The aim is to determine the biaxial strain in the (0001) plane for which WMoS4 (P-6m2) attains an in-plane stress of 3.565 GPa, within a tolerance of 0.900 GPa. The calculations are carried out in GPAW with PBE+D3(BJ). Calculations are available only at the following settings: -3, -1.5, +1.5 and +3 %.

The search begins at +3 %, where the result is 7.887 GPa. So far the result is too high. It is known that more stretching needs more tensile stress. The search therefore moves to −1.5 %, which yields −4.646 GPa. From the last two runs, a linear estimate puts the target at about +1.4 %. Of the settings available, +1.5 % lies closest, and there the result is 4.159 GPa. This value meets the target of 3.565 GPa within the tolerance, which concludes the search.